This part of the work searches over pressure for AgCl (rock salt) until its mean nearest-neighbour distance matches 2.77 Å to within 0.01 Å, using PBE calculations in SIESTA. We can carry out the calculations at 0, 1, 2 and 4 GPa, and at no other settings.

Starting from 0 GPa, we get 2.81 Å.

Our current value is too high, and pressure usually brings the atoms closer together. That tells us which side to search, so the next setting was 1 GPa, giving 2.79 Å.

The linear estimate from the two most recent runs is about 2.0 GPa, so we went to the nearest available setting, 2 GPa. That gives 2.77 Å.

With that inside the tolerance, we can stop. The search used three runs altogether.